## Which biaxial strain in the (010) plane gives Na2CO3 (C2/m) the band gap we want?

I want the band gap of Na2CO3 (C2/m) to come to 3.654 eV, within 0.010 eV, and I search for the biaxial strain in the (010) plane that achieves this with PBE calculations in SIESTA 5.4.2. You can choose among 0, +1, +2 and +3 %, since these are the settings at which runs can be done.

The first calculation is at 0 %. It gives 3.896 eV.

Too high on the first run, at a setting that cannot be pushed further: so the remaining candidates all lie on one side. The next run uses +2 % and gives 3.729 eV.

I fit a straight line to the last two runs and read off about +2.9 %. The run at +3 %, the nearest available setting, gives 3.648 eV.

That is within the tolerance, which ends the search.